Using MACE-MPA-0 in MACE 0.3.16, we search for the biaxial strain in the (0001) plane that gives AlNi2AuSb2 (R3m) a density of 8.83 g/cm³, within 0.01 g/cm³. The choice is limited to -3.6, -2.4, -1.2 and 0 %, because runs were possible only at these settings.

We start at -2.4 %, which gives 9.01 g/cm³.

Up to this point the value was too high. It is known that stretching a crystal usually lowers its density, so the search moved to 0 % and obtained 8.83 g/cm³. This meets the target within the tolerance, which ended the search.